# Adjusting the volume per atom of Cs2AuPtO6 (Fm-3m) by pressure

We want to find the pressure at which the volume per atom of Cs2AuPtO6 (Fm-3m) comes to 13.9 Å³, to within 0.1 Å³, and use PBE calculations in Quantum ESPRESSO 7.5 for this purpose. The calculations can only be run at the following settings: 0, 5, 10, 15 and 20 GPa.

The first run, at 0 GPa, gives 15.4 Å³. Our current result is too high. We know from physics that pressure lowers the volume per atom. This points to 5 GPa as the next setting, and the calculation gives 14.5 Å³.

The linear estimate from the last two runs is about 8.3 GPa. The nearest available setting is 10 GPa, and there the value is 13.9 Å³. The result therefore meets the target of 13.9 Å³ within the tolerance, and we end the search.